This entry searches 12 crystals of space group F-43m for a shear modulus of 102.6 GPa, within 4.0 GPa. Each candidate is calculated in turn with MACE-MPA-0 in MACE.

The volumes per atom of the candidates come from earlier calculations. They are as follows.

```
candidate   volume per atom (Å³)
TiAl4W                     15.13
SiPb6O8                    21.05
MnCoRhGe                   13.10
Mg4SiGeO8                  10.14
CaLiZn2                    18.90
YTaMo4                     18.27
V4InAuSe8                  22.65
SiSn6O8                    19.01
MgMnRh4O8                  11.75
SiGe6O8                    15.98
BaSrZrTiO6                 13.84
TaNbRuW                    16.36
```

Within crystals of space group F-43m, the shear modulus is mostly lower where the volume per atom is larger. Earlier results show this trend. It guides which candidate comes next. The first candidate is SiGe6O8. Its shear modulus comes out at 21.5 GPa. The result is below the target. The next candidate should have a smaller volume per atom. Mg4SiGeO8, at 10.14 Å³, gives 101.0 GPa. That is close enough to 102.6 GPa. This crystal is the one looked for.